Searching among films with (100) faces that contain arsenic for a set value of ionisation energy

The goal is to find, among 9 films with (100) faces that contain arsenic, a crystal with an ionisation energy of 5.08 eV. A deviation of 0.01 eV is accepted. The ionisation energy of each candidate is computed separately with LDA in SIESTA. The atomic positions and cell shapes were taken from a prior PBEsol relaxation.

The band gap of each candidate is known from earlier calculations. The values are listed below.

| candidate | crystal structure | film | band gap (eV) |
|---|---|---|---|
| Al5As4P(100) | I-4m2 | 8.0 Å | 1.10 |
| AlGa4As3P2(100) | I-4m2 | 5.9 Å | 0.19 |
| AlGaInAs3(100) | Imm2 | 6.2 Å | 0.16 |
| Al2InSbAs2(100) | Imm2 | 8.4 Å | 0.94 |
| Ga4InAs5(100) | I-4 | 13.7 Å | 0.74 |
| In3AsN2(100) | Imm2 | 3.7 Å | 1.54 |
| Ga3AsN2(100) | Imm2 | 5.1 Å | 0.93 |
| Ga2AsCl(100) | Pmn2_1 | 8.0 Å | 1.23 |
| In5SbAs4(100) | I-4m2 | 6.6 Å | 0.19 |

Earlier results indicate a rule for films with (100) faces that contain arsenic. Those with a larger band gap mostly show a higher ionisation energy. The search relies on this rule.

1. The search begins with In5SbAs4(100), which gives an ionisation energy of 4.84 eV.
2. The target is higher than this result. A candidate with a larger band gap is therefore chosen. Ga4InAs5(100), at 0.74 eV, gives 5.08 eV.

This crystal meets the requirement. The search ends after two runs.